## Screening crystals that contain copper for a crystal with a given minimum direct gap

Which of 10 crystals that contain copper has a minimum direct gap of 1.540 eV, within 0.060 eV? We calculate the minimum direct gap one candidate at a time with WC in ABINIT 10.8.3. The crystal structures had been relaxed with r2SCAN before these calculations.

The table below gives the known mean atomic mass of every candidate.

\begin{tabular}{lrr}
\hline
candidate & structure & mean atomic mass (u) \\
\hline
Be2AlCuS4 & I-42m & 29.6 \\
CaCu2SiSeS3 & Cm & 46.3 \\
BeCu2SiSeS3 & Cm & 42.4 \\
ScCuSeS & Pmm2 & 54.9 \\
ZnCu2SiSeS3 & Cm & 49.5 \\
Be2GaCuS4 & I-42m & 34.9 \\
CsCu3S2 & P-3m1 & 64.6 \\
AlCuSeS & Pmm2 & 50.4 \\
Be2InCuS4 & I-42m & 40.6 \\
ZrZnCu2Se4 & I-42m & 74.9 \\
\hline
\end{tabular}

The choice is guided by earlier results for crystals that contain copper, where a higher mean atomic mass mostly went along with a smaller minimum direct gap.

Candidate one: Be2AlCuS4. Result: 2.338 eV. The value is above the target. A higher mean atomic mass is therefore sought, and ZnCu2SiSeS3 (49.5 u) is calculated next, giving 0.942 eV. Following a straight line through the last two points, we look for a mean atomic mass near 41.0 u. That leads to Be2InCuS4 (40.6 u), with a result of 1.570 eV. That matches the target within the tolerance. This crystal is the one we were looking for.